Among 13 crystals that contain bismuth, one with an elastic constant C33 of 97.0 GPa, within 6.0 GPa, was sought. Candidates were calculated one after another with PET-OMat-S in UPET 0.3.1.

The table below records the volume per atom of each candidate, taken from earlier calculations.

```
candidate    structure  volume per atom (Å³)
ScAlBi2O6           R3                12.708
CaPbBi2         P4/mmm                31.242
Li2MgBi         P4/mmm                21.220
GaFe3Bi           R-3m                15.584
Al2Ga3BiAs4        R3m                25.465
Pd2RuBi3          R-3c                22.421
MoBiN3            P4mm                14.691
LiCo4Bi2P       P4/mmm                19.713
Li2NbBiO6           R3                11.572
GdYBi2            R-3m                32.362
Li2NbBiO6          R-3                11.731
Sc2GaBi3         P-6m2                28.911
Cu2SnBi          P-6m2                20.563
```

The search drew on earlier results for crystals that contain bismuth, in which a larger volume per atom mostly coincided with a lower elastic constant C33.

The first candidate was Li2NbBiO6 (R3), with a calculated elastic constant C33 of 205.0 GPa. Since the value exceeded the target, Al2Ga3BiAs4 was chosen for its larger volume per atom of 25.465 Å³. Its result was 107.6 GPa. A linear estimate from the last two results placed the target near a volume per atom of 26.977 Å³. The closest candidate left was Sc2GaBi3, at 28.911 Å³, which gave 89.9 GPa. The search, aimed at 97.0 GPa, stopped with no candidate left to try in the indicated range. The data collected and the rule guiding the search put the volume per atom of the wanted crystal between 25.465 Å³ and 28.911 Å³. The closest value obtained was 89.9 GPa, for Sc2GaBi3.